# Pressure needed for Mo3Sb2 (R-3m) to reach a target lattice parameter c

The objective was a lattice parameter c of 20.0456 Å (tolerance 0.0200 Å) for Mo3Sb2 (R-3m), adjusted through the pressure. Runs were done in VASP with PBE. Runs were restricted to 0, 3, 6 and 9 GPa.

The first run, at 0 GPa, gave 20.3104 Å. Because pressure usually shortens the lattice parameters, and because the value so far was too high, the search continued with 3 GPa. This run gave 20.1727 Å.

The last two runs, joined by a straight line, indicated about 5.8 GPa. At 6 GPa, the closest available, the result was 20.0424 Å. That value lay within the tolerance, and the search was closed.